## Selecting from films with (110) faces by electron affinity

The target is an electron affinity of 4.039 eV, within 0.080 eV, among 11 films with (110) faces. Each candidate is calculated separately with HSEsol in VASP 6.6.1. Before these calculations, all structures had been relaxed with PBEsol. Earlier calculations supply the following values of band gap:

\begin{tabular}{lrrr}
\hline
candidate & crystal structure & film & band gap (eV) \\
\hline
AgBr(110) & – & 14 Å, Ag at the surface & 1.92 \\
ZnS(110) & – & 10 Å, S at the surface & 3.57 \\
Zn5Te2S3(110) & – & 10 Å, Te at the surface & 1.98 \\
SrTe(110) & rock salt & 11.7 Å & 2.07 \\
Hg2TeSe(110) & Pmc2\_1 & 7.8 Å & 1.22 \\
NaI(110) & rock salt & 11.3 Å & 4.15 \\
SiO2(110) & I-42d & 5.3 Å & 5.94 \\
InTe(110) & C2/m & 8.3 Å & 0.87 \\
InCuSe2(110) & I-42d & 4.1 Å & 2.12 \\
In3As2P(110) & C222\_1 & 17.1 Å & 1.40 \\
AlSb(110) & zinc blende & 17.5 Å & 1.23 \\
\hline
\end{tabular}

Earlier results for films with (110) faces show that those with a larger band gap mostly have lower values of electron affinity. This guides the choice.

The search starts with ZnS(110): 3.216 eV. The value is too low, so SrTe(110) is tried next for its smaller band gap of 2.07 eV. It gives 2.489 eV. SrTe(110) does not follow the rule of thumb: its result is further from the target. Other factors besides the band gap play a part, and the search continues. We need a higher result, so we take InTe(110), with a smaller band gap of 0.87 eV. The calculation gives 4.730 eV. The last two results, joined by a straight line, suggest a band gap of about 1.24 eV. Among the rest, AlSb(110) (1.23 eV) is nearest. It gives 4.094 eV. This is the crystal that was looked for, and the search ends.